Calculations at the r2SCAN level in GPAW 26.7.0 were used to locate the biaxial strain in the (001) plane at which PdPb2 (I4/mcm) attains a mean nearest-neighbour distance of 2.9764 Å, to within 0.0007 Å. Runs can be carried out only at 0, +1.5, +3 and +4.5 %, with no intermediate settings.

Starting at 0 %, we obtain 2.9739 Å.

So far the value is too low. It is known that stretching a crystal usually moves its atoms apart, and the search therefore continues with +3 %, for which we obtain 2.9818 Å.

The linear estimate based on the last two runs is about +0.9 %, and the closest setting that can be used, +1.5 %, gives 2.9768 Å.

The value is within the tolerance, which ends the search.

A full record of these runs, arranged in the order in which they were performed, is given in the table that follows.

| strain (%) | mean nearest-neighbour distance (Å) |
|---|---|
| 0 | 2.9739 |
| 3 | 2.9818 |
| 1.5 | 2.9768 |